Target volume per atom in crystals that contain bismuth

Candidates: 11 crystals that contain bismuth. Target volume per atom 21.19 Å³ ± 0.90 Å³. One calculation per candidate, PBE, VASP.

Listed below: candidates and mean atomic mass (known beforehand).

```
candidate  structure  mean atomic mass (u)
GaBiP4         F-43m                  67.1
KNaBi2O6      P4/mmm                  57.6
Bi3H2         P4/mmm                 125.8
WBi        CsCl type                 196.4
In4BiSb3        Amm2                 129.2
Bi2F3           R-3c                  95.0
BiTe        wurtzite                 168.3
Al2B4Bi       P4/mmm                  43.7
BiCl2         rutile                  93.3
WBi        NiAs type                 196.4
BiO              R3m                 112.5
```

Among crystals that contain bismuth, those with a higher mean atomic mass have mostly had a larger volume per atom in earlier results, so the search uses mean atomic mass as a guide.

First candidate: KNaBi2O6. Volume per atom: 15.31 Å³. This is too low, so the next candidate has a higher mean atomic mass: BiCl2, with 93.3 u. It gives 31.38 Å³. From the last two results, linearly, target at mean atomic mass ≈ 70.7 u. GaBiP4 comes closest with 67.1 u and gives 21.77 Å³. This crystal fits. No further candidates checked.